Among 14 films with (001) faces, we look for one with an electron affinity of 2.16 eV within 0.10 eV, calculating the electron affinity with HSE06 in VASP 6.6.1 for one candidate at a time. We use crystal structures that were relaxed beforehand with PBEsol.

The following table shows the band gap of each candidate, taken from earlier calculations.

| candidate | crystal structure | film | band gap (eV) |
|---|---|---|---|
| Os3Se4S2(001) | – | 9 Å, S at the surface | 0.85 |
| NaTaO3(001) | Pnma | 10.9 Å | 4.41 |
| NaAgCl2(001) | – | 11 Å, Na at the surface | 3.27 |
| KSbO2(001) | C2/c | 9.2 Å | 2.98 |
| AgCl(001) | – | 8 Å, Ag at the surface | 2.54 |
| TiO2(001) | P2_1/c | 9.9 Å | 4.35 |
| Rb2KI3(001) | – | 10 Å, Rb at the surface | 4.95 |
| PtSnS(001) | P2_13 | 6.1 Å | 1.42 |
| CsI(001) | rock salt | 7.6 Å | 4.91 |
| Sc2SnO5(001) | – | 10 Å, O at the surface | 4.80 |
| PdRuSi2(001) | P2_1 | 4.7 Å | 0.55 |
| CaO(001) | – | 14 Å, Ca at the surface | 3.97 |
| ScAlSi2O7(001) | – | 9 Å, Sc at the surface | 3.20 |
| MgO(001) | rock salt | 12.6 Å | 4.98 |

The choice follows a trend from earlier results for films with (001) faces: where the band gap is larger, the electron affinity is mostly smaller.

The first candidate is CsI(001), and its electron affinity comes out as 1.24 eV. Since the result is too low, the next candidate has a smaller band gap. We choose CaO(001) (3.97 eV) and obtain 1.08 eV. Contrary to the rule of thumb, CaO(001) takes the result further from the target, which shows that the band gap is not all that counts. To bring the result up, we take a crystal with a smaller band gap, namely KSbO2(001) at 2.98 eV. Its result is 2.17 eV. With this value within the tolerance, the search has found its crystal after three runs.